This workflow searches for the biaxial strain in the (0001) plane that brings the mean nearest-neighbour distance of WSe2 (P6_3/mmc) to 2.503 Å (tolerance 0.001 Å). Each run is a PET-OMAD-S+D3(BJ) calculation in UPET. The workflow supports runs at the following settings only: -1.2, 0, +1.2 and +2.4 %.

The search begins with a run at 0 %. The result is 2.511 Å.

Because stretching a crystal usually moves its atoms apart and the current value is too high, the workflow selects -1.2 % as the next setting. It returns 2.503 Å. This lies within the tolerance, so the search ends.